### Identification of a crystal with a given mean nearest-neighbour distance among crystals of four elements

The aim is to identify, among 12 crystals of four elements, a crystal with a mean nearest-neighbour distance within 0.010 Å of 2.460 Å. The mean nearest-neighbour distance is obtained with PBE+U in Quantum ESPRESSO for a single candidate at a time. The mean atomic mass is already known for each candidate and is listed below:

| candidate | structure | mean atomic mass (u) |
|---|---|---|
| SrTi2PbO6 | I4mm | 48.65 |
| V2BiSbO8 | P422 | 46.72 |
| Ba2TiSnO6 | P4mm | 53.72 |
| Li2TiGeO5 | P4/nmm | 23.82 |
| Li2TiSiO5 | P4/nmm | 18.87 |
| YInCu2O4 | C2/m | 49.35 |
| Ba2HfTiO6 | Fm-3m | 59.70 |
| ZrTiPb2O6 | Pmm2 | 64.95 |
| BaSrTi2O6 | I4mm | 41.67 |
| BaSrTiO4 | I4mm | 48.12 |
| ZnCdSeS | Pmm2 | 72.21 |
| Hf2AgSbO6 | R3 | 68.26 |

For crystals of four elements, previous results indicate that the mean nearest-neighbour distance is mostly larger where the mean atomic mass is higher. The choice of the next candidate is based on this trend.

Ba2HfTiO6 is calculated first and gives 2.201 Å.

Being too low, this result points to a crystal with a higher mean atomic mass. The choice falls on Hf2AgSbO6 (68.26 u), which yields 2.058 Å.

Against the expected tendency, Hf2AgSbO6 lies further from the target. Evidently the mean atomic mass does not determine the result alone. The search proceeds. A higher mean atomic mass is called for, as the last value was too low. For ZnCdSeS, with a mean atomic mass of 72.21 u, the calculation gives 2.466 Å.

Since this result is within the tolerance, the crystal in question is the one looked for.